## La2ScGaO6 (Fm-3m): the pressure required for a prescribed change in volume per atom

To determine at which pressure the change in volume per atom of La2ScGaO6 (Fm-3m) comes to -7.2 % (within 0.3 %), we performed a series of MACE-MPA-0 calculations with MACE 0.3.16. Runs can be carried out only at 5, 10, 15 and 20 GPa, with no intermediate settings.

The first run, at 10 GPa, gives -5.0 %.

This is too high, and since a single run does not show which direction to take, a second run was made at 15 GPa, giving -7.0 %. With this result inside the tolerance, the search stops, having taken two runs in total.